At which biaxial strain in the (001) plane does the in-plane stress of Hf4ZnSn (C2/m) reach 4.4 GPa, within 0.4 GPa? PET-OMat-S calculations in UPET answer this. Calculations are limited to the settings -3, -1.5, +1.5 and +3 %.

Starting point: -1.5 %, giving -2.5 GPa. So far the result is too low, and more stretching needs more tensile stress. The search therefore moves to +1.5 % and obtains 2.4 GPa.

A linear estimate based on the last two runs gives about +2.7 %. The closest setting available is +3 %, with 4.5 GPa. That meets the target 4.4 GPa within the tolerance. Search complete after three runs.